Search for the thickness of a hydrogen-capped film with (10-10) faces that gives SiC (wurtzite) the wanted minimum direct gap

Calculations with PBEsol+D3(BJ) (VASP) were used to establish which thickness of a hydrogen-capped film with (10-10) faces brings the minimum direct gap of SiC (wurtzite) to 2.809 eV, with a tolerance of 0.030 eV. Before these calculations, the structures had been relaxed with PBE. Only the settings 5.4, 8, 10.7 and 13.4 Å were accessible in the calculations.

Starting at 8 Å, the calculation yields 3.033 eV.

To see which way to move from a value that is too high, the setting is changed to 10.7 Å, where the result is 2.883 eV.

A further step in the same direction, to 13.4 Å, gives 2.805 eV.

Thus 13.4 Å is the setting sought, with 2.805 eV, reached in three runs.